At which biaxial strain in the (0001) plane does the volume per atom of GaAs (wurtzite) come to 22.754 Å³, within 0.100 Å³? We answer this with PBE calculations in VASP 6.6.1. Calculations are available only at -2.4, -1.2, 0, +1.2 and +2.4 %.

We begin at 0 %, which gives 23.723 Å³. It is known that stretching a crystal usually gives it more volume. As the result was too high, the search moved to -2.4 % and obtained 22.797 Å³. This value falls within the tolerance, and no further runs are needed.